Which of the crystals of three elements has the minimum direct gap we are after?

Out of 10 crystals of three elements, which one comes to a minimum direct gap of 1.9 eV, within 0.2 eV? We check the candidates one after another with PBE in ABINIT 10.8.3. These calculations start from structures that had already been relaxed with another method, PBEsol. Here is the known mean atomic mass for each candidate:

| candidate | structure | mean atomic mass (u) |
|---|---|---|
| Si2N2O | Cmc2_1 | 20 |
| K2SnCl6 | P2_1/c | 46 |
| Li5AgCl6 | P-3m1 | 30 |
| Al5GaSb6 | P3m1 | 78 |
| Cd5SeS4 | I-4m2 | 77 |
| AlIn3P4 | R3m | 62 |
| CaCO3 | R-3c | 20 |
| Y2InN3 | P-3m1 | 56 |
| B2PN | R3m | 17 |
| SrBi2O6 | P-31m | 67 |

Among crystals of three elements, a higher mean atomic mass has mostly gone together with a smaller minimum direct gap in earlier results. That helps decide which candidate to try.

1. Al5GaSb6 goes first, and its minimum direct gap comes out at 0.6 eV.
2. Since the value falls short, we look for a lower mean atomic mass and choose AlIn3P4, with 62 u. Its result is 1.1 eV.
3. Drawing a straight line through the last two points suggests a mean atomic mass of roughly 36 u. The nearest remaining candidate is Li5AgCl6 (30 u), which gives 3.6 eV.
4. A straight line through the last two results puts the target at a mean atomic mass of about 52 u. Of the crystals left, Y2InN3 comes closest, at 56 u, and it gives 2.0 eV.

That settles it: this crystal is the one we were after.